For GaInP2 (P-4m2), the biaxial strain in the (001) plane that brings the maximum zone-centre phonon frequency without LO shift to 319.4 cm⁻¹ within 1.0 cm⁻¹ was sought through calculations with PBE in VASP. No settings other than -2, -1, 0, +1 and +2 % can be used in the calculations.

Initially, a value of 314.2 cm⁻¹ was obtained at +2 %. With the first run placed at the end of the range and its value found to be too low, the settings on one side were excluded. The calculation at +1 % followed and gave 320.1 cm⁻¹.

With this, the target was reached to within the tolerance after two runs in total. Exactly 319.4 cm⁻¹ would be obtained at about +1.12 %, according to interpolation between the runs.